**Finding a crystal with a target band gap among crystals of space group Imm2**

The question is which of 14 crystals of space group Imm2 has a band gap of 0.8 eV, within 0.1 eV. The band gap was calculated for one candidate at a time, with LDA in GPAW. Before these calculations, the structures were relaxed with a different method, PBEsol.

Below, the candidates are listed with their mean atomic mass, known in advance.

| candidate | mean atomic mass (u) |
|---|---|
| ZrHfTiN3 | 60 |
| SiGeSn2O8 | 39 |
| CaHfAl2O6 | 37 |
| ZrHfTi3N5 | 48 |
| Co3Ni | 59 |
| Al2BSbAs2 | 56 |
| Ni3Pd | 71 |
| Al2GaP3 | 36 |
| Sn2Pb4Sb2O13 | 72 |
| SiGe2SnO8 | 35 |
| Si5Ge4C | 44 |
| MgZn2SeS2 | 50 |
| Al2NiCu | 44 |
| ZrHfTi2O8 | 41 |

The choice of the next candidate is guided by earlier results for crystals of space group Imm2, in which a higher mean atomic mass mostly coincided with a smaller band gap. Starting with ZrHfTi2O8, the result is 2.3 eV. Since the result is above the target, I chose a crystal with a higher mean atomic mass, namely Al2BSbAs2 (56 u), which gave 0.8 eV. This crystal is therefore the one that was sought.